Setting pressure so that La2AlRuO6 (P4/mmm) has the wanted lattice parameter c

Question: at which pressure does the lattice parameter c of La2AlRuO6 (P4/mmm) reach 7.64 Å, within 0.01 Å? Answered with PBEsol calculations in VASP. The available settings are 0, 1.5, 3 and 4.5 GPa, and no runs can be made at other values.

Run 1 at 0 GPa yields 7.69 Å. Current value: too high. It is known that pressure usually shortens the lattice parameters. This points to 1.5 GPa as the next setting, and it gives 7.67 Å.

Not far enough yet. 3 GPa, further on, yields 7.66 Å. Continuing in the same direction to 4.5 GPa gives 7.64 Å. This is within the tolerance, so the search ends.

The table gives every run in the order it was carried out.

| pressure (GPa) | c (Å) |
|---|---|
| 0 | 7.69 |
| 1.5 | 7.67 |
| 3 | 7.66 |
| 4.5 | 7.64 |